We run SIESTA with PBEsol at several values of the biaxial strain in its plane until the minimum direct gap of WSeS (single layer) lies within 0.020 eV of 1.456 eV. We restrict the calculations to the settings 0, +0.8, +1.6 and +3.2 %, since the setup admits no others.

The first run, at +1.6 %, gives 1.647 eV. The result exceeds the target. We test 0 % to learn which way the value moves and get 1.861 eV. The last two runs define a line that meets the target at roughly +3.03 %. We take the nearest setting, +3.2 %, and get 1.463 eV. This is close enough to the target of 1.456 eV, and the protocol ends after three runs.